## Searching sheets that contain tin for a target electron affinity

Using PBE in VASP, we look through 11 sheets that contain tin one by one for an electron affinity of 5.82 eV, within 0.05 eV.

The band gap of each candidate is already known from earlier calculations and is listed below.

```
candidate	band gap (eV)
SnBi2Te4	0.76
ZrHfTiSnS8	0.76
Hf2SnSeS5	0.78
PtSn3S8	1.58
CdSnBr6	2.00
Sn2TeSe	0.77
SnCl2	2.39
GeSn2S6	1.28
ZrSn3Se8	0.24
HfMoSnS6	0.29
SiGeSn2S8	0.78
```

Previous results for sheets that contain tin point to a trend: a larger band gap mostly comes with a smaller electron affinity. The search follows this trend.

1. Starting with Hf2SnSeS5, the result is 5.50 eV.
2. The value falls short of the target, which points to a smaller band gap. The next candidate is HfMoSnS6, with 0.29 eV, giving 5.53 eV.
3. Since the value is too low, a crystal with a smaller band gap comes next. That is ZrSn3Se8, at 0.24 eV, and it yields 5.80 eV.

That makes this the crystal we were after, and the search is complete.